### Which biaxial strain in the (001) plane gives the wanted density for Al2GaIn5N8 (Cm)

I want the biaxial strain in the (001) plane at which the density of Al2GaIn5N8 (Cm) reaches 6.375 g/cm³, within 0.010 g/cm³. I calculate it with PBEsol in VASP 6.6.1. I can only run the calculation at -3.6, -2.4, -1.2 and 0 %.

I begin with -3.6 % and get 6.474 g/cm³. I need to correct a value that is too high. Given that stretching a crystal usually lowers its density, the setting to try is -1.2 %. It yields 6.284 g/cm³. Drawing a straight line through the last two results, I expect the target at about -2.3 %. At -2.4 %, the nearest setting, the result is 6.377 g/cm³. This result is within the tolerance, so no further runs are needed.